The target is an in-plane stress of 2.053 GPa for Li2WO4 (spinel), within 0.200 GPa. We calculate with PBEsol in VASP to locate the biaxial strain in the (001) plane that gives it. Runs are available at -2.4, -1.2, +1.2 and +2.4 % and at no other setting.

The search begins at -2.4 %, which gives -2.887 GPa. With the value too low, the study turns to the side that the physics favours, because more stretching needs more tensile stress. It runs +1.2 % and obtains 1.138 GPa.

From the last two runs, a linear estimate puts the target at about +2.0 %. The run at +2.4 %, the nearest available setting, returns 2.098 GPa. That meets the target of 2.053 GPa: +2.4 % gives 2.098 GPa, and the search ends after three runs.

The next table gives each run from the description above in its original order.

```
strain (%)  in-plane stress (GPa)
-2.4                       -2.887
1.2                         1.138
2.4                         2.098
```